The aim here is to find the pressure at which HfTiS2O2 (Cmmm) attains a mean nearest-neighbour distance of 2.1097 Å, to within 0.0040 Å. The answer comes from calculations with PBE, run in CP2K 2026.2. Within this study, a crystal can be computed at 0, 4, 8, 12 and 16 GPa only.

An initial run is made at 0 GPa, and it gives 2.1880 Å. It is well established that pressure usually brings the atoms closer together. As the current result was too high, the setting 8 GPa was the sensible next choice, and it returned 2.1439 Å. On a linear estimate from the last two runs, the target lies near 14.2 GPa. The nearest setting on offer is 16 GPa, with a result of 2.1087 Å. That is close enough to the target of 2.1097 Å, so the search stops after three runs.